## Dependence of the volume per atom of PtS (P4_2/m) on share of S replaced by Se

The question is which share of S replaced by Se brings the volume per atom of PtS (P4_2/m) to 19.877 Å³, within 0.100 Å³. It is answered by r2SCAN calculations carried out with VASP 6.6.1. Runs are available at 0, 12.5, 50, 75 and 100 % and at no intermediate or further settings.

A first run at 12.5 % results in 17.535 Å³. The result is too low. A second run at 0 % is needed to see the direction of the change and gives 17.212 Å³. Since the last step was in the wrong direction, 75 % on the other side is tried next. The result is 19.164 Å³. The last step did not go far enough, although the direction was correct. The run at 100 % gives 19.864 Å³. The result is within the tolerance, which ends the search. In total, four runs were needed.

The table below lists all runs described above in the order in which they were carried out.

```
share replaced (%)  volume per atom (Å³)
12.5                              17.535
0                                 17.212
75                                19.164
100                               19.864
```